## Searching crystals of four elements for a wanted bulk modulus

Here we search among 9 crystals of four elements for one with a bulk modulus of 182.3 GPa, within 5.0 GPa. Each candidate is calculated in turn with PET-MAD-S 1.6 in UPET 0.3.1. Before starting, we gather the mean nearest-neighbour distances of the candidates from earlier calculations, as shown in the table below.

```
candidate    structure  mean nearest-neighbour distance (Å)
Al2GaBSb4         P3m1                               2.5209
Hf4PdPt3Ge4      P-43m                               2.6420
AlIn2AsP2         P3m1                               2.4783
Ga3AsPN             Cm                               2.1193
La2CdPd4Pb       P-3m1                               2.8815
CaCuAuSn2         P2/c                               2.7470
AlGaInN3            Cm                               1.9462
TaWMoP3             Cm                               2.4591
Al2GaIn5Sb8       Imm2                               2.7245
```

Within crystals of four elements, earlier results show the mean nearest-neighbour distances and bulk moduli mostly moving in opposite directions, with a larger mean nearest-neighbour distance usually meaning a lower bulk modulus. This is what guides our choice. For the first candidate, CaCuAuSn2, the calculation gives 66.9 GPa. To bring the result up, we choose AlGaInN3, whose mean nearest-neighbour distance is smaller at 1.9462 Å. The calculation gives 178.9 GPa. The value agrees with the target within the tolerance, and the search is complete after two runs.